For HfCo2MoSi2 (Pmc2_1), the biaxial strain in the (001) plane was sought at which the strain normal to the plane equalled 0.56 % to within 0.10 %. The strain normal to the plane was calculated with PBE using CP2K 2026.2. The calculations were restricted to -1.5, -0.75, +0.75 and +1.5 %, and no other settings were available.

The initial setting was -1.5 %, for which 1.27 % was obtained.
The current value was too high, and because a crystal that is stretched in a plane usually gets thinner across it, the search turned to the side this implied. At +0.75 % the result was -0.60 %.
A linear estimate from the last two runs placed the target near -0.65 %. The run was made at the closest available setting, -0.75 %, and gave 0.62 %.
This value satisfied the tolerance set for the target, and the search finished after three runs in total.

The table below lists each of these runs in the order in which it was performed.

```
strain (%),normal strain (%)
-1.5,1.27
0.75,-0.60
-0.75,0.62
```